This part concerns Zr2HfTiO8 (I-42m). Using PET-OMat-S calculations in UPET, I search for the biaxial strain in the (110) plane at which its in-plane stress is 0.885 GPa, give or take 0.200 GPa. I can only run calculations at the following settings: -1.5, -0.75, +0.75 and +1.5 %.

My first calculation was at −0.75 %. The result is −0.980 GPa. The value so far was too low. Since more stretching needs more tensile stress, I moved to +0.75 %, on the side this points to, and obtained 1.007 GPa. This is within the tolerance, so I stopped the search after two runs.